## A search over the biaxial strain in the (0001) plane for a wanted mean nearest-neighbour distance of ZrHfN2 (R-3m)

We look for the biaxial strain in the (0001) plane that brings the mean nearest-neighbour distance of ZrHfN2 (R-3m) to 2.2400 Å within 0.0009 Å, calculating with PET-OMAD-S in UPET 0.3.1. The possible settings for a run are limited to -2.25, -1.5, -0.75 and 0 %, so the answer has to be found among these values.

Starting at -2.25 %, the result is 2.2284 Å. The present result is too low, and stretching a crystal usually moves its atoms apart. This points to -1.5 % as the next setting. There the value comes out at 2.2343 Å. Assuming a straight-line dependence through the last two runs, the target would be met at about -0.78 %. At -0.75 %, the nearest available setting, the result is 2.2405 Å. This value satisfies the tolerance, so the protocol stops at this point.